We calculate the elastic constant C13 of 10 crystals that contain oxygen one by one with SevenNet-0 in SevenNet until one reaches 39.51 GPa within 4.00 GPa. The following table shows the volume per atom of each candidate, taken from earlier calculations.

```
candidate   structure  volume per atom (Å³)
MgCd2CoO4        P3m1                14.550
PtIrO4        P-42_1m                11.206
SrGe2PbO6      P4/mmm                11.661
Ni2O3            R-3c                 9.544
La2SnPbO6         R-3                16.545
EuNb2O6        P4/mmm                14.254
LaTiAl2O6      P4/mmm                10.242
Sr4Bi2O        I4/mmm                32.198
ZrTi2Pb3O9       P4mm                14.232
Na2FeCoO4       P-3m1                10.903
```

The choice follows a trend from earlier results for crystals that contain oxygen: where the volume per atom is larger, the elastic constant C13 is mostly lower.

1. The search starts at MgCd2CoO4, whose elastic constant C13 is 80.12 GPa.
2. The value exceeds the target, so we move to La2SnPbO6, whose volume per atom of 16.545 Å³ is larger. It gives 37.47 GPa.

The result matches the target within the tolerance, which identifies this crystal as the one sought.